For Mg2SeS (I-42d), the question is which share of Mg replaced by Zn yields a refractive index of 2.59, within 0.02. The answer is sought through SG4 calculations performed with VASP 6.6.1. The structures used here are those obtained from an earlier relaxation with r2SCAN. Results can be obtained at 0, 25, 50, 75 and 100 %. Intermediate or additional settings are not available.

The search begins at 75 %, which gives 2.46.

The value falls short of the target, and one run alone does not indicate the direction of change. A second run at 25 % yields 2.22.

Since the previous step was in the wrong direction, the search turns to 100 %. The result is 2.59.

The value is sufficiently close to the target of 2.59, and the search is complete after three runs.